Target volume per atom for BPO4 (P3_121) and the biaxial strain in the (0001) plane that gets there

Aim: find the biaxial strain in the (0001) plane at which BPO4 (P3_121) has a volume per atom of 10.01 Å³, within 0.02 Å³. The runs use PBEsol in VASP. Worth bearing in mind that runs are limited to 0, +1, +2 and +3 %.

The first run, at 0 %, gives 9.69 Å³. Current result too low. Physically, stretching a crystal usually gives it more volume. That points towards +2 %, which returns 10.00 Å³. That is within the tolerance of the target, so the search stops here after two runs.